Which of 9 crystals that contain gallium has an elastic constant C13 of 131.5 GPa, within 5.0 GPa? The elastic constant C13 is calculated for one candidate at a time, with LDA in VASP.

The table below shows the formation energy for each candidate. The values come from earlier calculations.

| candidate | formation energy (eV/atom) |
|---|---|
| GaAlN2 (P-4m2) | −1.2628 |
| ScGaN2 (P3m1) | −1.3106 |
| Mg2GaAgTe4 (I-42m) | −0.5089 |
| Sc2AlGaO6 (P-6m2) | −3.3969 |
| Ga3As2P (I-4m2) | −0.3419 |
| Ga3As2P (P3m1) | −0.3431 |
| Al2Ga2InAs5 (R3m) | −0.3357 |
| AlGa2InO6 (R3) | −2.4500 |
| Al5GaN6 (P31m) | −1.5863 |

We choose candidates using a trend in earlier results for crystals that contain gallium. In these, the elastic constant C13 is mostly lower when the formation energy is higher. The search begins with Ga3As2P (P3m1). Its elastic constant C13 is 37.8 GPa. The result is below the target. The next choice is Al5GaN6, with a lower formation energy of −1.5863 eV/atom. It gives 109.7 GPa. Too low. A crystal with a lower formation energy is next. AlGa2InO6 has −2.4500 eV/atom and gives 134.4 GPa. This is the crystal we were looking for. No more candidates are needed.